### Identifying a crystal with the required work function among sheets that contain tin

Calculations with PBE in VASP are carried out on 12 sheets that contain tin, one at a time, to find one with a work function of 5.700 eV, within 0.040 eV. For all candidates, the mean nearest-neighbour distance has already been calculated. The values are collected below.

```
candidate      mean nearest-neighbour distance (Å)
SiSnSe4                                     2.5458
NbSnS4                                      2.5053
Ta2NbSnTe4Se4                               2.7017
Nb2MoSnS8                                   2.4613
Sn4Te7S                                     2.9025
NbSnTe4                                     2.8428
ZrSnBi2Br2                                  2.9212
WSn2S6                                      2.5010
ReWSn2S8                                    2.4413
NbSn3S8                                     2.5404
Ti2WSn2Se10                                 2.5786
Sn4Te4Se3S                                  2.7949
```

Earlier results for sheets that contain tin show that those with a larger mean nearest-neighbour distance mostly have a smaller work function. This relation is used to guide the choice of candidates.

1. Starting with ZrSnBi2Br2, the result obtained is 4.334 eV.
2. This is too low, so a crystal with a smaller mean nearest-neighbour distance is chosen next: Nb2MoSnS8, with a mean nearest-neighbour distance of 2.4613 Å. It gives 5.889 eV.
3. Fitting a straight line to the last two points gives a mean nearest-neighbour distance of roughly 2.5172 Å for the target. Among the candidates left, NbSnS4, with 2.5053 Å, is closest. Its result is 5.692 eV.

This crystal meets the criterion, and no further candidates need to be examined.